We seek the strain along [100] under uniaxial stress at which Si4GeSn3 (Cm) has a transverse strain of -0.21 %, to within 0.05 %. The answer comes from PBEsol calculations run in VASP 6.6.1. Calculations are available only at -2, -1, +1 and +2 %.

The first setting tried is -2 %. It gives 0.49 %. So far the value is too high. The relevant fact is that a crystal that is stretched in one direction usually shrinks across it. Accordingly, -1 % is tried next. Its result is 0.24 %. A straight line through the last two runs reaches the target at about +0.8 %. The nearest available setting is +1 %, which gives -0.24 %. The target of -0.21 % is thus met within the tolerance. The search ends after three runs.

For reference, the runs are listed below. The order follows the sequence of the calculations.

| strain (%) | transverse strain (%) |
|---|---|
| -2 | 0.49 |
| -1 | 0.24 |
| 1 | -0.24 |